My aim was to find a crystal among 11 crystals that contain cadmium with a bulk modulus of 36.1 GPa, allowing a deviation of 2.0 GPa. Each candidate was calculated separately with PET-OMat-S in UPET 0.3.1.

Earlier calculations give the volume per atom for every candidate. I list them below.

| candidate | structure | volume per atom (Å³) |
|---|---|---|
| Zn2Cd2Se3S | Fmm2 | 25.683 |
| CdGeN2 | P3m1 | 14.026 |
| MgZn3CdTe5 | R3m | 31.870 |
| RbCdBr3 | cubic perovskite | 34.822 |
| Al2CdSe4 | spinel | 23.557 |
| CdHgTeS | P2 | 28.305 |
| Cd3Te2Se | Imm2 | 34.091 |
| Zn2Cd9HgS12 | Cm | 25.156 |
| Cd2Cu2N | P4/mmm | 16.282 |
| Mn3CdTe4 | P-43m | 33.235 |
| Mg2Cd3SeS4 | Imm2 | 20.333 |

For crystals that contain cadmium, earlier results suggest that the bulk modulus is mostly lower when the volume per atom is larger. I used this rule to pick candidates. My first calculation was for Cd2Cu2N, with a result of 67.6 GPa. To bring the result down, I went to Zn2Cd9HgS12, which has a larger volume per atom (25.156 Å³). Its result was 54.4 GPa. Because the result was too high, I looked for a larger volume per atom and chose MgZn3CdTe5 at 31.870 Å³. I got 38.7 GPa. A linear estimate from the last two results pointed to a volume per atom of about 32.982 Å³. I picked Mn3CdTe4, with 33.235 Å³, as the closest remaining crystal and obtained 37.0 GPa. This crystal is the one I was looking for, so the search ended there.